We search 11 crystals of space group P-6m2 for one with a longitudinal speed of sound of 5.995 km/s within 0.100 km/s, calculating the longitudinal speed of sound with MACE-MPA-0 in MACE for one candidate at a time. Earlier calculations report the mean nearest-neighbour distance of all candidates, and the table below summarises these values.

| candidate | mean nearest-neighbour distance (Å) |
|---|---|
| TlAgTe | 3.06 |
| ZrHf7N8 | 2.27 |
| InNi3Bi | 2.54 |
| ZrCo6Si3Ge3 | 2.39 |
| Mn4AlGaC2 | 2.12 |
| MnFe2Co | 2.46 |
| ZrFe6Si5Ge | 2.42 |
| Rh6WMo | 2.71 |
| AlNi3Bi | 2.43 |
| Pd4Bi3Sb | 2.83 |
| Mn4Bi3As | 2.74 |

The choice follows a trend from earlier results for crystals of space group P-6m2: those with a larger mean nearest-neighbour distance mostly show a lower longitudinal speed of sound. The search begins with InNi3Bi, which yields 3.915 km/s. Since the result is too low, the next candidate has a smaller mean nearest-neighbour distance. For Mn4AlGaC2 (2.12 Å), we obtain 6.024 km/s. This crystal is the one sought, and the search ends.